The aim is to establish, by BLYP calculations in SIESTA, the share of O replaced by S at which the mean nearest-neighbour distance of ZnO (zinc blende) equals 2.10 Å to within 0.01 Å. Runs are limited to 0, 25, 50 and 75 %, and no intermediate settings are available.

Starting at 50 %, the value obtained is 2.16 Å. That is too high. To establish the direction, a second run at 25 % was made, giving 2.10 Å. This is within tolerance of the target, so the search ends after two runs.